Task: among 8 crystals of space group P-3m1, find one with a refractive index at 193 nm of 1.1, within 0.1. Each candidate is calculated in turn with r2SCAN in VASP. We already have the band gap of each candidate from earlier calculations. They are listed below.

```
candidate  band gap (eV)
Mg4ZnCdO6            2.8
Mg4ZnHgO6            1.5
CaAg2S2              1.3
LaAl2BiO6            2.6
Ba3P2S8              2.4
BaHfAs2O8            4.6
Al7InAs8             0.0
Ba3As2S8             1.6
```

The rule for crystals of space group P-3m1 is simple. A larger band gap mostly comes with a higher refractive index at 193 nm. So band gap guides the search.

Ba3P2S8 is calculated first. Its refractive index at 193 nm is 2.3. Too high. Next is CaAg2S2, whose band gap is smaller (1.3 eV). The result is 2.1. This is too high, so we need a smaller band gap. Al7InAs8 has 0.0 eV. Its result is 1.1. This is the crystal we were looking for.